Task: find the pressure at which the minimum direct gap of Al2SbP (R3m) reaches 0.421 eV, within 0.004 eV. Calculations with PBE in GPAW answer this. Permitted settings for the runs are 0, 0.5, 1 and 2 GPa. Intermediate values are not available.

The first run, at 0.5 GPa, gives 0.399 eV. The result falls short of the target. A second run at 1 GPa, to find the direction, gives 0.420 eV. The target is met within the tolerance, which ends the search.